Screening crystals that contain titanium for a specified formation energy

Among 14 crystals that contain titanium, a formation energy of -1.592 eV/atom (tolerance 0.070 eV/atom) is sought. Each candidate is calculated in turn with PET-OMAD-S using UPET 0.3.1.

Candidates and their mean nearest-neighbour distance, from prior calculations:

```
candidate,structure,mean nearest-neighbour distance (Å)
TiAl4,R-3m,2.7869
Ti3TaSi2Ge2,Pmmm,2.5895
HfTiNbN3,P-3m1,2.1646
Ti2WSi2Ge4,C2,2.5758
TiTaNb2,Pmmm,2.8129
Ti2WMoSi4,Pmm2,2.5954
HfTiSi2Ge2,C2,2.6244
TiAg,P-3m1,2.8163
ZrTiN2,P4/mmm,2.1972
Zr5HfTi4Si6,Amm2,2.6797
Ti3Nb,I4/mmm,2.7061
ZrHfTi2MoN5,Cm,2.1208
TiAlPd2,Heusler,2.6752
TiTaVC3,I4mm,2.0797
```

Trend from earlier results, limited to crystals that contain titanium: larger mean nearest-neighbour distance, mostly higher formation energy. Candidates are picked accordingly.

For Zr5HfTi4Si6, the first candidate, the formation energy comes out as -0.903 eV/atom. To bring the value down, Ti3TaSi2Ge2 is taken next, with a smaller mean nearest-neighbour distance of 2.5895 Å. It gives -0.476 eV/atom. The result for Ti3TaSi2Ge2 moved away from the target, against the rule of thumb. Mean nearest-neighbour distance alone does not decide the outcome. The search continues. Since the value is above the target, a candidate with a smaller mean nearest-neighbour distance follows: ZrHfTi2MoN5, at 2.1208 Å. Result: -1.614 eV/atom. This crystal meets the criterion, so no further candidates are checked.